## Setting the mean nearest-neighbour distance of ScTaB2 (Pmn2_1) by varying the biaxial strain in the (010) plane

We search for the biaxial strain in the (010) plane that sets the mean nearest-neighbour distance of ScTaB2 (Pmn2_1) to 2.132 Å within 0.001 Å. Each run uses PBEsol in VASP. Calculations are available only at -0.75, 0, +0.75 and +1.5 %.

The initial setting is 0 %. It yields 2.140 Å. The result to date is too high. The next step follows from the fact that stretching a crystal usually moves its atoms apart. Setting −0.75 % gives 2.133 Å. This agrees with the target within the tolerance, and the search ends.